At what biaxial strain in the (0001) plane does the density of AlAgS2 (P6_3/mmc) reach 4.150 g/cm³, within 0.010 g/cm³? We answer this with calculations using PBEsol in VASP. Only the following settings are available for runs: 0, +1, +2 and +3 %.

The first run, at 0 %, gives 4.288 g/cm³. Our current result is too high. We know that stretching a crystal usually lowers its density, and this tells us to move to +1 %. There the value is 4.216 g/cm³. From a straight line through the last two points we estimate +1.9 %. The closest setting available is +2 %, giving 4.146 g/cm³. The value falls within the tolerance, so no further runs are needed. In all, the search took three runs.